# Identifying a crystal with a given maximum atomic spin moment among crystals that contain magnesium

We search 12 crystals that contain magnesium for one with a maximum atomic spin moment of 3.83 μB within 0.10 μB, calculating maximum atomic spin moment with PBE+U in VASP for one candidate at a time. Earlier calculations give the volume per atom of each candidate:

```
candidate    structure  volume per atom (Å³)
MgNiCuF6         P-31c                 11.36
Cs2MgMnF6          R3m                 17.40
Na4MgCo3F12       Cmmm                 12.98
Mg2MnCr2O8      Pmn2_1                 10.72
Mg2CoF6          P-31c                 11.34
Eu2Mg3Sb4         Cmce                 27.64
Mg2CoGe2O7     P-42_1m                 13.00
La2MgVO6           R-3                 12.26
MgNi2Ge2O8       P-3c1                 13.07
Mg2FeMo2O8        Cmce                 12.35
SrMgFeF6         P-31c                 14.74
MgCoPtO4          Imma                 11.35
```

Candidates are ordered using a trend found earlier for crystals that contain magnesium, in which a larger volume per atom mostly goes with a larger maximum atomic spin moment.

The search starts with Mg2MnCr2O8: 3.15 μB. The last value lies below the target. Moving to a larger volume per atom, Na4MgCo3F12 (12.98 Å³) is calculated, and 2.80 μB is obtained. Contrary to the rule, the result for Na4MgCo3F12 is further from the target. Volume per atom therefore does not fully control the result. A larger volume per atom should bring the value up, so Cs2MgMnF6 is chosen, with 17.40 Å³. Its result is 4.68 μB. From a linear fit to the last two results, the target corresponds to a volume per atom near 15.40 Å³. SrMgFeF6, at 14.74 Å³, is calculated next: 3.78 μB. This crystal meets the criterion. The search ends after four runs.